For WMoSeS3 (P3m1), the strain along [1-100] under uniaxial stress is sought at which the volume per atom equals 17.60 Å³ to within 0.04 Å³. The volume per atom is calculated with GFN1-xTB using tblite. Calculations could be carried out only at the following settings: -3, -1.5, 0, +1.5 and +3 %.

At 0 %, the result was 17.76 Å³.

It is known that stretching a crystal usually gives it more volume. As the present value is too high, the search moved to -3 %, which gave 17.40 Å³.

The last two results, joined by a straight line, indicate roughly -1.3 %. At -1.5 %, the closest setting, the result was 17.58 Å³.

The result agrees with the target of 17.60 Å³ within the tolerance, so no further runs are needed. The search took three runs.